We want to find the pressure at which Mg3Zn2O5 (I4/mmm) has a lattice parameter c of 21.30 Å, give or take 0.04 Å. To find it, we run PBE calculations in ABINIT 10.8.3. The available settings are limited to 0, 5, 10 and 20 GPa.

The first run, at 10 GPa, gives 21.03 Å. Our current value is too low, and pressure usually shortens the lattice parameters. The search therefore moves to 0 GPa, which gives 21.43 Å. A linear estimate from the last two runs points to about 3.2 GPa. The nearest setting we can use is 5 GPa, and it gives 21.22 Å. Between the neighbouring settings 0 GPa and 5 GPa, the results bracket the target of 21.30 Å, but neither lies within the tolerance. So no available setting works here. The nearest is 5 GPa, giving 21.22 Å, and a straight line between the two results suggests the target would be met at about 3.1 GPa.